# Searching crystals of space group P-43m for a chosen band gap

Here we look for a crystal with a band gap of 2.35 eV, within 0.09 eV, among 12 crystals of space group P-43m. One candidate at a time is calculated with PBEsol using FLEUR MaX-R8.1. Before these calculations, the crystal structures had been relaxed with PBE.

As a starting point, the known mean atomic mass of every candidate is listed in the table below.

| candidate | mean atomic mass (u) |
|---|---|
| PdPtSi | 110 |
| GeC7 | 20 |
| In4Sb3As | 112 |
| Ag4SO | 80 |
| Mg4ZrN4 | 27 |
| Al3InAs4 | 62 |
| In4SbAs3 | 101 |
| Al3InP4 | 40 |
| Be4SeS3 | 26 |
| Al3InSb4 | 85 |
| Al3InN4 | 31 |
| AlGa3P4 | 45 |

Here a trend helps: among crystals of space group P-43m, a higher mean atomic mass mostly goes with a smaller band gap, according to earlier results. This guides which candidate to try next. As a first try, Be4SeS3 gives 2.50 eV. Because the result is too high, we choose Al3InN4, whose mean atomic mass of 31 u is higher. Its result is 2.33 eV. This is the crystal we were looking for, so the search is finished.